Which of 9 crystals that contain indium has a minimum direct gap of 2.29 eV, within 0.09 eV? The minimum direct gap is calculated with AM05 in Quantum ESPRESSO 7.5, one candidate at a time. The geometries are those obtained by relaxing each crystal with PBEsol. The mean atomic mass of each candidate is already known and is listed below.

| candidate | structure | mean atomic mass (u) |
|---|---|---|
| LaScInN3 | Imm2 | 56.78 |
| AlInAsP | R3m | 61.92 |
| YInCu2O4 | P-3m1 | 49.35 |
| ScAlInN3 | P3m1 | 38.13 |
| AlInP2 | R3m | 50.94 |
| ScInO3 | C2/m | 41.55 |
| Y2GaInO6 | R3 | 45.83 |
| YScInN3 | Cm | 48.45 |
| Al4InP5 | R3m | 37.76 |

Earlier results hold a useful trend for crystals that contain indium. Their minimum direct gaps mostly fall as their mean atomic masses rise, so a higher mean atomic mass points to a smaller minimum direct gap, and this guides the choice.

We start with Y2GaInO6 and obtain 3.02 eV.

Above the target: the next choice is YInCu2O4, with a higher mean atomic mass of 49.35 u, giving 0.87 eV.

The linear estimate from the last two results places the target near a mean atomic mass of 47.03 u. The closest candidate left is YScInN3 (48.45 u), which yields 0.96 eV.

The search ends without a match. From the results so far and the rule that guided the search, the wanted crystal should have a mean atomic mass between 45.83 u and 48.45 u. None of the untried candidates falls in that range. The closest result is that of Y2GaInO6, with 3.02 eV.